I searched 9 crystals that contain silver for a minimum direct gap of 1.13 eV, allowing 0.10 eV. The calculations were made with HSEsol in VASP, one candidate after another. All structures had first been relaxed with PBEsol, and the calculations were made on those.

The known values of mean atomic mass for the candidates are these:

\begin{tabular}{lr}
\hline
candidate & mean atomic mass (u) \\
\hline
ZnAg2SnTe4 (I-42m) & 113.8 \\
Sc2CuAgCl8 (P-4) & 45.4 \\
Ag2O (Pn-3m) & 77.2 \\
Rb2ScAgCl6 (P4/mmm) & 53.6 \\
AlAgO2 (P6\_3/mmc) & 41.7 \\
Al3Cu2AgO6 (C2/m) & 34.3 \\
RbHfAgTe3 (P2\_1/m) & 125.8 \\
Al2CuAgCl8 (P-4) & 42.4 \\
YAgSO (Pmm2) & 61.2 \\
\hline
\end{tabular}

For crystals that contain silver, earlier results indicate that the minimum direct gap is mostly smaller where the mean atomic mass is higher. The choice of candidates followed this.

1. The first candidate was AlAgO2, for which the minimum direct gap came out as 4.26 eV.
2. This value is too high. A higher mean atomic mass was called for, so I chose ZnAg2SnTe4, at 113.8 u, which gave 0.27 eV.
3. That is too low, so I took a crystal with a lower mean atomic mass next: Ag2O, with a mean atomic mass of 77.2 u. It gave 1.19 eV.

The search can stop here, as this crystal matches the target value, 1.13 eV.